# Search over strain along [001] under uniaxial stress for a wanted mean nearest-neighbour distance of B8SbAsP6 (Amm2)

What strain along [001] under uniaxial stress brings the mean nearest-neighbour distance of B8SbAsP6 (Amm2) to 1.9651 Å, within 0.0007 Å? This was settled by calculations with PBEsol, using VASP. Calculations are restricted to the settings -3.6, -2.4, -1.2 and 0 %, and no others can be run.

A value of 1.9746 Å was obtained from the first run, at 0 %. It is known that stretching a crystal usually moves its atoms apart. With the current value too high, the search was therefore moved to -1.2 %, where 1.9695 Å was found. A straight line through the last two runs reaches the target at about -2.2 %. The nearest available setting, -2.4 %, was run next and gave 1.9647 Å. With this result the target of 1.9651 Å is reached within the tolerance, and the search was ended after three runs.